We want to find the biaxial strain in its plane that brings the band gap of InSbTe3 (single layer) to 0.161 eV, give or take 0.009 eV, using PBEsol in PySCF. Runs can be done at -1, 0, +1 and +2 %, but not at any setting in between or beyond.

Our starting point is 0 %, which gives 0.216 eV.

That is too high, and one run does not show which way to go, so a second run is made at −1 %. It gives 0.161 eV.

This lies within the tolerance, and we stop here after two runs.